Using the chgnet package with CHGNet 0.3.0, we searched for the biaxial strain in the (001) plane that brought the mean nearest-neighbour distance of AlGa2SbP2 (Imm2) to 2.427 Å, within a tolerance of 0.001 Å. Only the settings -2.25, -1.5, -0.75 and 0 % were available for the calculations.

The starting point was 0 %, with a result of 2.430 Å.

The next step followed from the fact that stretching a crystal usually moves its atoms apart. Given that the value so far was too high, -0.75 % was evaluated and produced 2.427 Å. The target was met at -0.75 %, with 2.427 Å, after two runs.